To find which of 10 crystals that contain arsenic has an elastic constant C44 of 46.9 GPa within 2.0 GPa, candidates are calculated singly with LDA in GPAW 26.7.0. The table lists the mean nearest-neighbour distance of each candidate from earlier calculations.

| candidate | mean nearest-neighbour distance (Å) |
|---|---|
| In4SbAs2P (P-42m) | 2.595 |
| Na2MgZnAs2 (P-4m2) | 2.709 |
| BaMg2As2 (P-3m1) | 2.795 |
| Al3SbAs2 (P3m1) | 2.471 |
| Li3As (P6_3/mmc) | 2.497 |
| AlGa2AsP2 (I-4m2) | 2.372 |
| CaLiAs (P-6m2) | 2.657 |
| AlAs (Pa-3) | 2.409 |
| GaAs (zinc blende) | 2.439 |
| Ga2AsP (P-4m2) | 2.383 |

For crystals that contain arsenic, earlier results link the mean nearest-neighbour distance to the elastic constant C44: where the mean nearest-neighbour distance is larger, the elastic constant C44 is mostly lower. The choice of candidates follows this. The search starts with CaLiAs, which gives 18.5 GPa. Since the value is below the target, AlAs is chosen for its smaller mean nearest-neighbour distance of 2.409 Å. Its result is 46.8 GPa. This is the crystal that was looked for, and the search ends.